# Candidates among films with (11-20) faces that contain selenium for a required ionisation energy

Among 12 films with (11-20) faces that contain selenium, a crystal with an ionisation energy of 5.742 eV (tolerance 0.060 eV) is sought. Candidates are calculated one after the other with PBEsol using GPAW 26.7.0.

The table below lists the candidates together with their band gap, as obtained in earlier calculations.

```
candidate        crystal structure    film  band gap (eV)
Zn4SeS3(11-20)                P3m1   5.7 Å            2.5
ZnHgSe2(11-20)                P3m1   6.2 Å            1.5
Mg3Se2S(11-20)                P3m1   4.1 Å            2.8
InAuSe2(11-20)                 R3m   8.6 Å            1.0
GeSnTeSe(11-20)                R3m   8.4 Å            0.6
K4TeSe(11-20)                 R-3m   8.3 Å            1.7
InCuSeS(11-20)                P3m1   8.0 Å            0.6
CdSe(11-20)               wurtzite   6.5 Å            1.8
MgCdSeS(11-20)                P3m1   6.3 Å            2.4
AlCdAsSe(11-20)                R3m   4.1 Å            2.2
ZnCdSeS(11-20)                 R3m  12.0 Å            1.4
Cd2TeSe(11-20)                 R3m   4.5 Å            1.9
```

In earlier results for films with (11-20) faces that contain selenium, the band gap and the ionisation energy mostly rise together: a larger band gap is accompanied by a higher ionisation energy. The choice of candidates follows this trend. The first candidate is InAuSe2(11-20), and its ionisation energy comes out as 5.454 eV. Since the result is too low, a larger band gap is required. The candidate ZnHgSe2(11-20) (1.5 eV) gives 5.730 eV. The crystal looked for is thus identified, its result matching the target of 5.742 eV.